Target: a Fermi velocity of 4.8 ×10⁵ m/s for Pt (fcc), within 0.1 ×10⁵ m/s. Setting: pressure. Method: r2SCAN in the unnamed plane-wave code. Calculations are available only at 0, 5, 10 and 20 GPa.

A first run at 0 GPa yields 4.4 ×10⁵ m/s. The search began at an end of the available settings. That result falls short of the target. The next candidate is 5 GPa, on the only side left. It yields 4.5 ×10⁵ m/s. A straight line through the last two runs reaches the target at about 20.0 GPa. The nearest available setting is 20 GPa. It gives 4.8 ×10⁵ m/s. The target is reached at 20 GPa, with 4.8 ×10⁵ m/s. In total, we made three runs.